**A search over the biaxial strain in the (001) plane for a target volume per atom in SrI2 (fluorite)**

For SrI2 (fluorite), the task is to find the biaxial strain in the (001) plane at which the volume per atom comes to 44.6 Å³, give or take 0.2 Å³. The runs were done with SevenNet-0 in SevenNet 0.13.0. Since the calculations can only be done at -1.5, 0, +1.5 and +3 %, the question really comes down to which of these settings gets closest.

At 0 %, the starting point, the result is 43.7 Å³. The current result is too low, and stretching a crystal usually gives it more volume. Putting those two together, the next setting to try was +3 %. It gave 45.8 Å³. Drawing a straight line through the last two results puts the target at roughly +1.3 %. The closest setting I could use is +1.5 %, and it gives 44.7 Å³. This result is within the tolerance, which ends the search.